At what biaxial strain in its plane does the electron affinity of CdI2 (single layer) come to 3.36 eV, within 0.01 eV? To find out, we ran HSE06@PBE calculations in GPAW at several settings. Before these calculations, all structures were relaxed with PBEsol. Because runs can only be done at -3, -1.5, 0, +1.5 and +3 %, the question has to be settled at one of these settings.

At -1.5 %, the first calculation yields 3.41 eV. The value is too high, and one run cannot show which direction helps, so we add a run at +1.5 %, giving 3.50 eV. The linear estimate from the last two runs is about -3.2 %. The closest setting we can use is -3 %, which yields 3.37 eV. This lies within the tolerance of the target, so the search ends here, after three runs.